We seek the biaxial strain in the (001) plane at which AlRu (CsCl type) attains a Fermi velocity of 5.362 ×10⁵ m/s to within 0.008 ×10⁵ m/s, determining it through PBE calculations in ABINIT 10.8.3. Calculations are available only at -3, -1.5, 0, +1.5 and +3 %, so the answer has to be drawn from these settings.

A calculation at +1.5 % provides the starting value of 5.386 ×10⁵ m/s.

This value is too high, and since a single run cannot show which direction to take, a second run is made at -1.5 %, giving 5.577 ×10⁵ m/s.

Reversing direction after a step the wrong way, the search continues at +3 % and obtains 5.347 ×10⁵ m/s.

No available setting satisfies the target of 5.362 ×10⁵ m/s. The results for the adjacent settings +1.5 % and +3 % lie on either side of it without coming within the tolerance, and the nearer of them, +3 %, gives 5.347 ×10⁵ m/s. Interpolating linearly between the two suggests that the target would be reached at about +2.4 %.